Calculations with SevenNet-l3i5, carried out in SevenNet 0.13.0, are used to find the share of In replaced by Al that brings the lattice parameter a of GaIn3O6 (R3) to 4.975 Å, within 0.040 Å. Calculations are available only at the following settings: 0, 33.3, 66.7 and 100 %.

A first calculation at 33.3 % returns 5.262 Å.
This is too high. A single run does not show which way to go, so a second run is made at 100 %. It gives 4.870 Å.
The last two runs, joined by a straight line, point to roughly 82 %. 66.7 % is the closest setting available and yields 5.068 Å.
The target of 4.975 Å lies between the results for the neighbouring settings 66.7 % and 100 %, but neither result is within the tolerance. The closest is 66.7 %, with 5.068 Å. A straight line between the two results reaches the target at about 82 %.

The table below gives every run in the sequence in which it was performed.

```
share replaced (%),a (Å)
33.3,5.262
100,4.870
66.7,5.068
```